The question addressed here is which pressure yields a lattice parameter a of 3.9564 Å for PbTiO3 (cubic perovskite), within 0.0040 Å. It is answered by PBE calculations in ABINIT. Runs can be carried out at 0, 3, 6 and 12 GPa and at no other settings.

The initial run is performed at 0 GPa and gives 3.9651 Å.

The last value was found to be too high. This points to the side of 3 GPa, because pressure usually shortens the lattice parameters, and a value of 3.9432 Å was obtained with that setting. The search was ended without a match. Although 3.9564 Å lies between the results of 0 GPa and 3 GPa, adjacent in the set of available settings, both deviate by more than the tolerance. The nearest value, 3.9651 Å, was obtained with 0 GPa, and interpolation places the target at about 1.2 GPa.